The task is to pick from 11 crystals of two elements the one whose refractive index is 1.423, to within 0.040. Each candidate in turn is calculated with r2SCAN+D4, using the unnamed plane-wave code.

We already know the band gaps from earlier calculations. They are:

```
candidate  structure  band gap (eV)
GaS             Pnnm           2.28
CsCl       rock salt           5.52
CaI2            Pnnm           3.94
CaF2        fluorite           8.07
LiF        rock salt          10.40
GaP             R-3m           1.01
KCl        rock salt           5.87
RbCl       rock salt           5.59
CdF2        fluorite           3.82
CaF2            Pnnm           7.62
CaCl2           Pnnm           6.06
```

Earlier results on crystals of two elements show band gap and refractive index moving in opposite directions in most cases. So a larger band gap points to a lower refractive index.

1. The first candidate is CaCl2. Its refractive index comes out as 1.641.
2. The result exceeds the target, so a larger band gap is needed. CaF2 (Pnnm) has 7.62 eV and gives 1.424.

The target was 1.423, and this crystal meets it. We stop after two runs.